This search looked among 11 crystals that contain hafnium for one with a longitudinal speed of sound of 4.628 km/s, within 0.050 km/s. Candidates were calculated one after another using MACE-MPA-0 in MACE 0.3.16.

Before the search, the volume per atom of each candidate was already known from earlier calculations:

```
candidate,volume per atom (Å³)
SrHf2PbO6 (Fm-3m),14.3
BaSrHfRuO6 (F-43m),13.7
HfCo3Si4 (Pm),12.4
Hf3V2Al3 (P6_3/mcm),17.4
SrCaHf2O6 (Fm-3m),14.0
Zr6HfGeO16 (C2),11.6
HfTiNb2Si4 (R3m),17.1
Zr3HfO8 (R-3m),11.3
HfNbWC3 (P3m1),11.3
Zr3HfTi2N6 (Amm2),11.4
Hf2V3N5 (R-3m),9.9
```

Candidates were chosen using a trend seen in earlier results for crystals that contain hafnium, where a larger volume per atom mostly came with a lower longitudinal speed of sound.

The search began with SrHf2PbO6, whose longitudinal speed of sound came out as 5.816 km/s.

Since the value was too high, Hf3V2Al3 was calculated next, as its volume per atom of 17.4 Å³ was larger. The result was 4.623 km/s.

With this, the crystal matching 4.628 km/s had been found, after two runs.